To find which of 11 crystals that contain germanium has a minimum direct gap of 5.2 eV within 0.2 eV, calculations with LAK in VASP were carried out candidate by candidate. Before the present calculations, all structures had been relaxed using PBEsol.

The following table gives the known mean atomic mass of every candidate.

| candidate | mean atomic mass (u) |
|---|---|
| Si6GeSnO16 (C2) | 26 |
| Si5Ge5SnC (Cm) | 53 |
| SrGe2PbO6 (P4/mmm) | 54 |
| SiGeO4 (P2) | 27 |
| ZnGeN2 (Pna2_1) | 42 |
| TaAlGe2O6 (P4/mmm) | 45 |
| HfSi2GeO8 (Pm) | 36 |
| Rb2Ge2I3Br3 (Cm) | 94 |
| Si3GeO8 (Cmmm) | 24 |
| GeO2 (P3_121) | 35 |
| Si3Ge2 (C2/m) | 46 |

Earlier results for crystals that contain germanium show that those with a higher mean atomic mass mostly have a smaller minimum direct gap. This relation was used to guide the choice of candidates.

1. For Si6GeSnO16, the first candidate, the calculation gave 4.6 eV.
2. Too low a result led to the choice of a crystal with a lower mean atomic mass, namely Si3GeO8 (24 u), which yielded 5.1 eV.

The search was accordingly concluded, this crystal being the one that was looked for.